**Finding the biaxial strain in the (001) plane that gives Fe3CoNi2 (P4/mmm) a chosen volume per atom**

The target is a volume per atom of 11.36 Å³ for Fe3CoNi2 (P4/mmm), with a tolerance of 0.01 Å³. Runs with SevenNet-0 in SevenNet are made at different values of the biaxial strain in the (001) plane until it is met. No settings other than -1, 0, +1 and +2 % can be run.

A first run at 0 % gives 11.28 Å³. So far the value is too low. The relevant fact is that stretching a crystal usually gives it more volume. Accordingly, +2 % is tried next. Its result is 11.42 Å³.

Drawing a straight line through the two latest points places the target near +1.1 %. The run is made at +1 %, the nearest available setting, and gives 11.36 Å³. The target of 11.36 Å³ is thus met within the tolerance. The search ends after three runs.